At which biaxial strain in the (0001) plane does BiFeO3 (R3c) have a mean nearest-neighbour distance of 2.014 Å, within 0.001 Å? We answer this question with PBEsol calculations in the unnamed plane-wave code. Our runs are limited to the settings -1.5, -1, -0.5 and 0 %.

The first run, at 0 %, gives 2.027 Å.
The current value is too high, and stretching a crystal usually moves its atoms apart. The next setting is therefore -1 %. It returns 2.018 Å.
A straight line through the last two runs reaches the target at about -1.44 %. The nearest available setting is -1.5 %, which gives 2.014 Å.
This lies within the tolerance of the target, so the search ends after three runs.